## Finding a crystal with a chosen band gap among crystals of space group Imma

Which of these 15 crystals of space group Imma has a band gap of 2.4 eV, to within 0.2 eV? To find out, we calculate the band gap for one candidate at a time, using LAK in VASP 6.6.1. The atomic positions and cell shapes come from an earlier relaxation with PBE. We already know the mean atomic mass of every candidate. It is shown in the table below.

| candidate | mean atomic mass (u) |
|---|---|
| AlInO3 | 38.0 |
| TiBrCl | 54.4 |
| LaAlRu | 89.0 |
| Sc3GaN4 | 32.6 |
| Sn | 118.7 |
| GaTlAu | 157.0 |
| MgZnGeO4 | 32.3 |
| BaSrI2F2 | 86.1 |
| HfVMn | 94.8 |
| Sn2BiSbO7 | 61.8 |
| HfFeNi | 97.7 |
| Mg2SnO4 | 33.0 |
| LaMnCo | 84.3 |
| TiSnS4 | 49.1 |
| MgZnSiO4 | 26.0 |

When we choose among the candidates, a pattern from earlier results helps. In crystals of space group Imma, those with a higher mean atomic mass mostly have a smaller band gap. To begin, we calculate HfVMn and obtain a band gap of 0.0 eV. Since the value is too low, a crystal with a lower mean atomic mass is chosen next. This is Mg2SnO4, with 33.0 u, and it gives 3.4 eV. If we draw a straight line through the last two results, it reaches the target at a mean atomic mass of roughly 51.2 u. The closest remaining candidate is TiSnS4 (49.1 u), which gives 0.5 eV. A straight line through the last two results puts the target at a mean atomic mass of about 38.6 u. Of the candidates left, AlInO3 comes nearest, with 38.0 u, and it gives 2.5 eV. Because this result is within the tolerance, this crystal is the one we were looking for.